### Locating the strain along [001] under uniaxial stress at which Si4GeC3 (Cm) reaches a target uniaxial stress

For Si4GeC3 (Cm), we search for the strain along [001] under uniaxial stress that brings the uniaxial stress to 2.778 GPa within 0.600 GPa. Each run is a PET-OMAD-S calculation in UPET. For this question the available settings are -2, -1, +1 and +2 %. Intermediate values cannot be run.

We start at -2 % and obtain -6.297 GPa. The result so far is too low, and more stretching needs more tensile stress. On that basis the search continues with +1 %, which returns 2.783 GPa. That is close enough to the target of 2.778 GPa, and the search stops after two runs.